Calculations with r2SCAN in GPAW were used to find the biaxial strain in its plane that brings the mean nearest-neighbour distance of ZrSnSe4 (single layer) to 2.6920 Å within 0.0010 Å. Calculations are available only at -1.5, -0.75, 0, +0.75 and +1.5 %.

The search starts at +0.75 %, with a result of 2.6987 Å. Because stretching a crystal usually moves its atoms apart and the present value is too high, setting 0 % was taken next. It gave 2.6922 Å. The deviation from the target of 2.6920 Å is within the tolerance, and the search ends after two runs.